Calculations with PBEsol, run in GPAW, can tell us at which number of layers the minimum direct gap of MoTe2 (P6_3/mmc) comes to 1.054 eV, within a tolerance of 0.004 eV. These calculations start from structures that had already been relaxed, using rev-vdW-DF2 rather than the method applied here. It helps to keep in mind that the calculations cover just 1, 2, 3 and 4 layers, and nothing beyond these settings.

We begin at 1 layer, which gives 1.122 eV. The first run already used a setting at one end of the available range, and its result came out too high. That leaves only settings on one side to try, so the next run uses 2 layers. It gives 1.072 eV.

Continuing in the same direction, to 3 layers, gives 1.052 eV, since the previous step had not gone far enough. The target of 1.054 eV has now been reached closely enough, and the search finishes after three runs.